This memo reports a search among 10 crystals of space group P4/mmm for one with a density of 3.4 g/cm³, to within 0.2 g/cm³. Candidates are calculated one after another with LAK using VASP 6.6.1. Listed below is the mean atomic mass of each candidate, known in advance.

| candidate | mean atomic mass (u) |
|---|---|
| CrSO6 | 22.51 |
| Na2IBr | 63.20 |
| BaSrTi2O6 | 41.67 |
| CaCuO2 | 33.91 |
| ZrHfB2 | 72.83 |
| BaSrZr2O6 | 50.34 |
| FeNiSi4 | 37.81 |
| BaSrHf2O6 | 67.79 |
| Pb2SeS | 131.36 |
| LiAs | 40.93 |

Within crystals of space group P4/mmm, the mean atomic mass and the density have tended to rise together: those with a higher mean atomic mass mostly have a higher density. This informs the choice. First up is BaSrHf2O6, at 7.8 g/cm³. That is too high, so a crystal with a lower mean atomic mass is next: CrSO6, with a mean atomic mass of 22.51 u. It gives 3.4 g/cm³. That matches the target of 3.4 g/cm³, and the search ends after two runs.